Here we search for the biaxial strain in the (100) plane that brings the density of ZnSO4 (Pnma) to 4.040 g/cm³ within 0.010 g/cm³, using PET-MAD-S 1.6 in UPET. We can only run the calculation at the following settings: -3, -2, -1 and 0 %.

Our first calculation is at -3 %. It gives 4.075 g/cm³. The value so far is too high. Since stretching a crystal usually lowers its density, the next run uses -1 %, which gives 3.966 g/cm³. Fitting a straight line through the last two results gives about -2.4 %. The next run is at -2 %, as close as we can get, and it gives 4.019 g/cm³. Here the search ends without a match. The results for -3 % and -2 % lie on either side of 4.040 g/cm³, and both are outside the tolerance. The better of the two is -2 %, at 4.019 g/cm³. Linear interpolation puts the target at about -2.4 %.